## Selection of crystals of space group C2/m by Young's modulus

The aim was to find which of 11 crystals of space group C2/m had a Young's modulus of 198 GPa, within 10 GPa. The Young's modulus was calculated for one candidate at a time with PBE in VASP 6.6.1. Values of the volume per atom were available from earlier calculations for all candidates. They are collected in the table below.

```
candidate	volume per atom (Å³)
YScN2	13.18
AlInCu2O4	12.25
YScIn2N4	13.09
Rb4PdPtC4	27.27
Sc5AlN6	11.06
Mg3SbAs	24.23
Sc5InN6	11.79
MgTiCu2O4	11.69
Ba2TaBiO6	16.25
Ti2SiGe	15.44
Sc5GaN6	11.28
```

For crystals of space group C2/m, earlier results indicated that the Young's modulus is mostly lower where the volume per atom is larger. This was used to pick candidates.

The search began with Sc5AlN6, whose Young's modulus came out as 363 GPa. Being too high, this pointed to a crystal with a larger volume per atom. The choice was Ti2SiGe, with 15.44 Å³, and it gave 141 GPa. From the last two results, a straight line pointed to a volume per atom of about 14.32 Å³. The remaining crystal closest to this was YScN2, with 13.18 Å³. Its result was 312 GPa. The search ended without a match. Based on the results obtained and the rule that guided the search, the wanted crystal was expected to have a volume per atom between 13.18 Å³ and 15.44 Å³, but none of the untried candidates fell in that range. The closest result was that of Ti2SiGe, at 141 GPa.